Aim: find which of 10 crystals that contain indium reaches a formation energy of −0.18 eV/atom, give or take 0.02 eV/atom. Method LDA, program VASP, one crystal at a time.

Earlier calculations give the following mean nearest-neighbour distance for the candidates:

| candidate | structure | mean nearest-neighbour distance (Å) |
|---|---|---|
| ZnAlInS4 | I-4 | 2.2931 |
| AlInCu2Se4 | I-4 | 2.3984 |
| MgInGe | half-Heusler | 2.8276 |
| AlGaIn2SbAs3 | Pmm2 | 2.5208 |
| Al3InSb3N | R3m | 2.2514 |
| Ga3InAs2N2 | Amm2 | 2.1323 |
| AlIn2AsP2 | P-3m1 | 2.6410 |
| Ga3InN4 | P-43m | 1.9673 |
| Al2InSb2As | I-4m2 | 2.5955 |
| AlIn3N4 | Cm | 2.0063 |

For crystals that contain indium, earlier results suggest that the formation energy is mostly higher where the mean nearest-neighbour distance is larger. I pick candidates on that basis.

Run 1 is AlIn2AsP2, giving −0.14 eV/atom. That is above the target. I move to a smaller mean nearest-neighbour distance and take Al2InSb2As (2.5955 Å), which gives −0.18 eV/atom. It matches −0.18 eV/atom within the tolerance, so this is the crystal I wanted.